## Matching a set band gap within crystals of space group Pmm2 that contain oxygen

Which of 8 crystals of space group Pmm2 that contain oxygen has a band gap of 3.4 eV, within 0.1 eV? The band gap is calculated for one candidate at a time with PBE in FLEUR. Geometries were taken from a prior relaxation with PBEsol.

Known values of mean atomic mass for the candidates:

<table>
<tr><th>candidate</th><th>mean atomic mass (u)</th></tr>
<tr><td>KHf2BiO6</td><td>70.11</td></tr>
<tr><td>NaLiCo2O4</td><td>26.47</td></tr>
<tr><td>ZrHf2NbO8</td><td>55.76</td></tr>
<tr><td>K2TaNbO6</td><td>44.80</td></tr>
<tr><td>BaZr2PbO6</td><td>62.30</td></tr>
<tr><td>BaHf2PbO6</td><td>79.75</td></tr>
<tr><td>BaTiSO2</td><td>49.85</td></tr>
<tr><td>ZrHf2TaO8</td><td>63.10</td></tr>
</table>

In earlier results for crystals of space group Pmm2 that contain oxygen, the band gap is mostly larger when the mean atomic mass is higher. This is used to choose the next candidate.

For ZrHf2TaO8, the first candidate, the band gap comes out as 0.0 eV.

The result falls short of the target. Next is a crystal with a higher mean atomic mass, BaHf2PbO6 (79.75 u), which gives 3.6 eV.

To bring the value down, KHf2BiO6 is taken next, with a lower mean atomic mass of 70.11 u. It gives 3.4 eV.

The target value 3.4 eV is met by this crystal, and the search stops.